This search looks for the biaxial strain in the (001) plane that brings the strain normal to the plane of CdSe (zinc blende) to −2.29 % within 0.20 %, using Quantum ESPRESSO with PBEsol. Only the following settings are available for runs: -1.6, -0.8, +0.8 and +1.6 %.

Running at +0.8 % first, we obtain −1.17 %. We know that a crystal that is stretched in a plane usually gets thinner across it. With the current value too high, the workflow steps to +1.6 % and obtains −2.36 %. The result falls within the tolerance, which completes the search.